Our task is to find, among 11 crystals that contain hafnium, a crystal whose volume per atom is 11.22 Å³, within 0.10 Å³. Each candidate is calculated in turn with r2SCAN, using VASP.

For every candidate the mean atomic mass is known beforehand, and we list it below.

```
candidate             mean atomic mass (u)
Hf2GeSnO8 (Cmmm)                        56
HfFe2PbO6 (R32)                         59
HfNb2Si6 (C222)                         59
ScHfN2 (P4/mmm)                         63
BaHfGa2O6 (P4/mmm)                      55
HfSn3O8 (C222)                          55
BaSrZrHfO6 (P4/mmm)                     59
ZrHfTi2N4 (P4mm)                        53
Ba2HfNbO6 (R-3m)                        64
MgHf4ZnI2N6 (I4/mmm)                    82
HfPbO4 (P-4m2)                          75
```

We let earlier results for crystals that contain hafnium guide the choice. In those, a higher mean atomic mass mostly came with a larger volume per atom.

First we calculate Ba2HfNbO6 and find 14.10 Å³. The value lies above the target. Moving to a lower mean atomic mass, we calculate ZrHfTi2N4, whose mean atomic mass is 53 u, and get 10.80 Å³. The value lies below the target. Moving to a higher mean atomic mass, we calculate BaHfGa2O6, whose mean atomic mass is 55 u, and get 11.27 Å³. This crystal meets the requirement, which completes the search.